We searched 10 point defects in crystals that contain bismuth for one with a maximum gap near the Fermi level of 1.3 eV, to within 0.1 eV. Candidates were calculated one after the other with PBE in Quantum ESPRESSO 7.5.

The following table lists the change in volume per atom of each candidate, taken from earlier calculations.

```
candidate,crystal structure,defect,change in volume (%)
Cs2BiSbO4,C2,6.25% N,1.065
Li2NbBiO6,R3,"Hf-doped, cell of 40 atoms",0.698
KBiF6,Ia-3,"Cs-doped, cell of 32 atoms",5.512
Rb2Mg2BiSb,P4mm,"Ag-doped, cell of 24 atoms",-0.819
NaBiF4,R-3m,"O-doped, cell of 24 atoms",-0.227
CdBiS2Br,C2/m,"Cl-doped, cell of 30 atoms",1.716
K2TaBiO6,Fm-3m,"H-doped, cell of 30 atoms",2.379
NbBiO4,P2/c,"Mo-doped, cell of 24 atoms",-0.532
NaBiO3,R-3,"Li-doped, cell of 30 atoms",-2.029
NbSi2BiO8,I-4m2,"V-doped, cell of 36 atoms",1.993
```

In earlier results for point defects in crystals that contain bismuth, the change in volume per atom and the maximum gap near the Fermi level mostly rise together, so that a larger change in volume per atom goes with a larger maximum gap near the Fermi level. We use this to pick candidates.

We started with O-doped NaBiF4, which gives 3.1 eV. This is too high, so the next candidate should have a smaller change in volume per atom. We chose Li-doped NaBiO3, with a change in volume per atom of −2.029 %, which gives 1.0 eV. The result falls short of the target, which points to a crystal with a larger change in volume per atom. For Ag-doped Rb2Mg2BiSb, with −0.819 %, the value is 0.5 eV. The rule of thumb fails for Ag-doped Rb2Mg2BiSb, whose result lies further from the target. The change in volume per atom alone does not determine the outcome, so we proceed with further candidates. Since the result is too low, we moved to a larger change in volume per atom and calculated Mo-doped NbBiO4 (−0.532 %), obtaining 1.4 eV. The search is complete: this is the crystal being looked for.